At which biaxial strain in the (001) plane does the band gap of In2SiGeO7 (Cm) reach 4.46 eV, within 0.02 eV? This was determined by G0W0@PBE calculations in VASP. The geometries were taken from an earlier relaxation performed with r2SCAN. Results can be obtained at -1.5, 0, +1.5 and +3 %, but not at intermediate or further settings.

A first calculation at 0 % gives a value of 4.36 eV. Being below the target, the first value does not by itself indicate how to proceed, so -1.5 % is tried next and gives 4.45 eV. This agrees with the target of 4.46 eV within the tolerance, and the search ends after two runs.